We determine the pressure at which the maximum zone-centre phonon frequency without LO shift of In2AsP (P-4m2) reaches 337.39 cm⁻¹ to within 2.00 cm⁻¹, using GFN1-xTB calculations performed with tblite. The set of settings at which runs were possible comprises 0, 1, 2 and 4 GPa and no others.

We begin at 0 GPa, which gives 326.88 cm⁻¹. A result that is too low at the outermost setting leaves only one direction open. The subsequent run therefore used 2 GPa, for which the value was 346.09 cm⁻¹. A linear estimate based on the last two runs places the target near 1.1 GPa. The closest available setting is 1 GPa, which yields 336.70 cm⁻¹. This falls within the tolerance, and the search is accordingly concluded.

The table below lists each of the runs discussed, in the order of execution.

| pressure (GPa) | max. phonon at Γ, no LO shift (cm⁻¹) |
|---|---|
| 0 | 326.88 |
| 2 | 346.09 |
| 1 | 336.70 |